**Which biaxial strain in the (0001) plane gives GaInAs2 (P3m1) the wanted mean nearest-neighbour distance**

The mean nearest-neighbour distance of GaInAs2 (P3m1) is to be brought to 2.5291 Å (tolerance 0.0010 Å) by varying the biaxial strain in the (0001) plane. Each run uses PBEsol in the unnamed code. Only the following settings are open for runs: -1.6, -0.8, 0, +0.8 and +1.6 %.

Run 1, at 0 %, gives 2.5154 Å. Value too low at this point. Because stretching a crystal usually moves its atoms apart, the correction points toward +0.8 %. Run at +0.8 %: 2.5222 Å. A linear estimate gives about +1.61 %. Run at +1.6 %, nearest possible: 2.5292 Å. That meets the target 2.5291 Å within tolerance. Search stopped after three runs.

All runs described above are listed below in the order they were made.

| strain (%) | mean nearest-neighbour distance (Å) |
|---|---|
| 0 | 2.5154 |
| 0.8 | 2.5222 |
| 1.6 | 2.5292 |